Calculations with PET-OMat-S in UPET 0.3.1 determine the biaxial strain in the (11-20) plane at which the density of AlGaInN3 (P3m1) comes to 6.898 g/cm³, within 0.020 g/cm³. Calculations are available only at -1.5, -0.75, 0, +0.75 and +1.5 %.

A first run at 0 % yields 6.753 g/cm³. The value so far is too low. Since stretching a crystal usually lowers its density, the next setting is -1.5 %, which gives 6.905 g/cm³. The result is within the tolerance, so the search stops here, after two runs.